**Finding a set bulk modulus among crystals that contain molybdenum**

The question is which of 8 crystals that contain molybdenum reaches a bulk modulus of 244.4 GPa, within 7.0 GPa. Each candidate is calculated in turn, with SevenNet-l3i5 in SevenNet 0.13.0.

Table: volume per atom for each candidate, from earlier calculations.

| candidate | structure | volume per atom (Å³) |
|---|---|---|
| ReMoP2 | P-3m1 | 14.44 |
| NbVMo | I4mm | 15.69 |
| NbIr2MoSi2 | Pmc2_1 | 14.81 |
| Al2Mo | Cmmm | 15.25 |
| Zr3GaMo3Sn | R3 | 18.46 |
| Zr2VMo2N5 | R3m | 10.87 |
| TaWMo2As2P2 | Pmm2 | 15.84 |
| NbMoN2 | P-6m2 | 10.57 |

Earlier data on crystals that contain molybdenum: volume per atom and bulk modulus mostly move in opposite directions. So a larger volume per atom points to a lower bulk modulus. This guides the selection.

First candidate: TaWMo2As2P2. Its bulk modulus comes out at 168.0 GPa. The last result is too low, so the search moves to a smaller volume per atom. ReMoP2 (14.44 Å³) gives 210.6 GPa. Too low. So the next candidate has a smaller volume per atom. This is Zr2VMo2N5, at 10.87 Å³. Result: 316.5 GPa. Search ended. Based on the results so far and the search rule, the wanted crystal should have a volume per atom between 10.87 Å³ and 14.44 Å³. No untried candidate lies in this range. The closest result was that of ReMoP2, with 210.6 GPa.